**Looking for a crystal with a chosen band gap among crystals that contain indium**

Among 13 crystals that contain indium, I searched for the one whose band gap is 0.93 eV, with a tolerance of 0.07 eV. I calculated the band gap for each candidate in turn using r2SCAN in GPAW 26.7.0. For the geometry of each crystal I used structures relaxed earlier with PBEsol. Before calculating anything, I listed the known mean atomic mass of every candidate.

```
candidate	mean atomic mass (u)
AlInAsP (I2_12_12_1)	62
ScIn3 (Cu3Au type)	97
GaInAsP (I2_12_12_1)	73
InBAsN (P3m1)	54
In2CuSn (Pm)	103
ScInN2 (C2/m)	47
Ti2In3Au3 (Amm2)	129
Ga5InP6 (R3)	54
MnInCdCu (P4mm)	86
Sc5InN6 (P2/m)	35
GaInP2 (R3m)	62
LiIn2AuSe4 (I-4)	94
GaInSbAs (Pmn2_1)	95
```

Earlier results for crystals that contain indium show that those with a higher mean atomic mass mostly have a smaller band gap. I used this to guide my choice.

I started with GaInP2, which gave 1.15 eV. Since the result was above the target, I moved to a higher mean atomic mass and tried GaInAsP (73 u), which gave 0.91 eV. That meets the target of 0.93 eV within the tolerance, so this is the crystal I wanted, found after two runs.